The question for K (bcc) is at which pressure its lattice parameter a reaches 5.1832 Å, within 0.0700 Å. We are answering it with PET-MAD-S 1.6 calculations in UPET 0.3.1. For now, the set of settings we can run is limited to 0, 1, 2 and 3 GPa.

First up is the run at 0 GPa, which gives 5.3228 Å. So far the result is too high. Since pressure usually shortens the lattice parameters, we moved to 1 GPa next, and that gave 4.9554 Å. Settings 0 GPa and 1 GPa are neighbours, and the target of 5.1832 Å lies between their results, but neither result is within the tolerance. The closest is 0 GPa, with 5.3228 Å. A straight line between the two results reaches 5.1832 Å at about 0.4 GPa.